## Finding a match for a specified electron affinity among films with (11-20) faces

We searched among 8 films with (11-20) faces for one with an electron affinity of 4.38 eV, within 0.06 eV, calculating the electron affinity with r2SCAN in VASP for one candidate at a time. The crystal structures used in these calculations had been relaxed beforehand with PBEsol. The table below lists the band gap of each candidate, as known from earlier calculations.

```
candidate            crystal structure                     film  band gap (eV)
Tl3IBr2(11-20)                   P-6m2                    4.5 Å           3.11
Mg5Zn5Te4Se6(11-20)                  –  10 Å, Te at the surface           2.81
Pb2SeS(11-20)                     P3m1                   10.1 Å           1.75
SnPbSeS(11-20)                    P3m1                    8.2 Å           0.91
GaBSb2(11-20)                      R3m                    8.0 Å           0.44
Ge4SnTe4S(11-20)                   R3m                    6.3 Å           0.54
Ga2AsN(11-20)                      R3m                    5.4 Å           0.61
Y3Al3Se2O7(11-20)                    –   8 Å, Se at the surface           3.03
```

Earlier results for films with (11-20) faces link a larger band gap to a smaller electron affinity in most cases, and this tendency served as a guide in choosing among them.

1. The search started with Ge4SnTe4S(11-20), whose electron affinity comes out as 4.24 eV.
2. The value falls short of the target, and we therefore selected GaBSb2(11-20), whose band gap of 0.44 eV is smaller. Its calculation gives 4.36 eV.

With agreement within the tolerance, this crystal is the one sought, found after two runs.